This search addresses the biaxial strain in the (001) plane at which La (fcc) attains an in-plane stress of −0.662 GPa (tolerance 0.100 GPa), using the unnamed plane-wave code at the PBEsol level. No settings other than -2, -1, +1 and +2 % were available for the calculations.

A value of −1.287 GPa results from the initial calculation at −2 %.

+1 % was tried next, because the value so far was too low and more stretching needs more tensile stress. It gave 0.552 GPa.

Linear estimation based on the last two runs gives a setting of about −1.0 %. The run at −1 %, the closest available, results in −0.626 GPa.

With this value, the target of −0.662 GPa is reached within the tolerance after three runs, and the search was stopped.